We look for the pressure at which Ba (bcc) has a volume per atom of 36.55 Å³. A difference of 1.00 Å³ is allowed. The runs use PBE in the unnamed code. The choice is limited to -1, 0, 0.3, 0.7, 1.5, 5, 7.5 and 10 GPa. A run at a setting in between is not possible.

The first run, at 0 GPa, gives 63.41 Å³.

So far the result is too high. Because pressure lowers the volume per atom, the next setting is 5 GPa. It gives 44.21 Å³.

The linear estimate from the last two runs is about 6.99 GPa. The closest setting we can use is 7.5 GPa. There the result is 39.44 Å³.

A linear estimate puts the target at about 9.01 GPa. We choose the nearest setting, 10 GPa. The run gives 35.95 Å³.

That is within the tolerance, so the search stops here.